We have 12 crystals of space group P2/m and want the one whose net spin moment per atom is 0.312 μB, give or take 0.060 μB. Each candidate is calculated separately with PBE in CP2K 2026.2. Before these calculations, the structures had been relaxed with a different method, PBEsol. For each candidate, the density of states near the Fermi level is known from earlier work. The table lists them.

```
candidate   DOS within 0.2 eV of the Fermi level (states/eV per atom)
Co2PtRh                                                           1.2
TiCrAgS4                                                          0.1
CaTiCd4Sb4                                                        0.4
FeNiP4                                                            0.2
ZrTi2VN4                                                          0.4
VPtTe4                                                            0.6
MnCrB8                                                            0.2
Fe4Ni5Pt                                                          0.7
MnCoSb4                                                           0.4
MnFeB8                                                            0.2
VFeB8                                                             0.3
MnFe4Pt5                                                          0.7
```

Looking at earlier results for crystals of space group P2/m, the ones with a higher density of states near the Fermi level mostly show a larger net spin moment per atom, so the density of states near the Fermi level serves as a guide in the choice.

For ZrTi2VN4, the first one tried, the net spin moment per atom is 0.108 μB.

To bring the value up, the next candidate needs a higher density of states near the Fermi level. That is VPtTe4, with 0.6 states/eV per atom, which gives 0.276 μB.

So this crystal is the one, found after two runs.